Which of 12 crystals that contain gallium has an elastic constant C12 of 159.31 GPa, within 6.00 GPa? The elastic constant C12 is calculated with PBEsol in the unnamed code, one candidate at a time. The table below lists the volume per atom for each candidate, as obtained in earlier calculations.

| candidate | structure | volume per atom (Å³) |
|---|---|---|
| AlGaBiP | P3m1 | 25.437 |
| Sc2ZnGa | P4/mmm | 17.998 |
| AlGaS3 | R-3 | 17.513 |
| Al2GaB3Sb6 | P3m1 | 23.035 |
| Rb4VGaF12 | P-3m1 | 17.136 |
| Sc2AlGaO6 | R3 | 10.318 |
| AlGaNi2 | Heusler | 11.765 |
| GaIn5N6 | P31m | 14.714 |
| AlGaBi2 | P3m1 | 31.854 |
| LiGa | Fd-3m | 14.553 |
| AlGa4Sb5 | I-4m2 | 28.663 |
| GaSb | rock salt | 23.125 |

In earlier results for crystals that contain gallium, the elastic constant C12 is mostly lower where the volume per atom is larger. This was taken as a guide for the search among crystals that contain gallium.

The first candidate is AlGaBiP. Its elastic constant C12 comes out as 44.83 GPa.

This is too low, so a crystal with a smaller volume per atom is taken next: Sc2AlGaO6, with 10.318 Å³. It gives 161.19 GPa.

This crystal is the one sought, and the search ends here.